Screening crystals that contain titanium by volume per atom

We want to find, among 12 crystals that contain titanium, a crystal whose volume per atom is 15.9 Å³, allowing 0.4 Å³. The volume per atom is calculated for one candidate after another with LDA in VASP 6.6.1. The mean atomic mass is already known for each candidate, as listed below.

| candidate | mean atomic mass (u) |
|---|---|
| TiHg (P4/mmm) | 124.2 |
| NaTiTe3 (cubic perovskite) | 90.7 |
| NaTiO3 (cubic perovskite) | 23.8 |
| Ti2HC (R-3m) | 27.2 |
| TiFe (CsCl type) | 51.9 |
| TiH (rock salt) | 24.4 |
| TiCd (P4/nmm) | 80.1 |
| Ti2Ag (I4/mmm) | 67.9 |
| TiH2 (I4/mmm) | 16.6 |
| Ti3Sn (Cmcm) | 65.6 |
| Ti3Sn (Cu3Au type) | 65.6 |
| TiPt3 (Cu3Au type) | 158.3 |

Among crystals that contain titanium, a higher mean atomic mass has mostly gone with a larger volume per atom in earlier results. We use this to decide which candidate to try. For TiH, the first candidate, the volume per atom is 8.6 Å³. That is too low, so we turn to a crystal with a higher mean atomic mass: Ti2Ag, whose mean atomic mass is 67.9 u. It gives 16.0 Å³. That matches the target of 15.9 Å³, so this crystal is the one sought.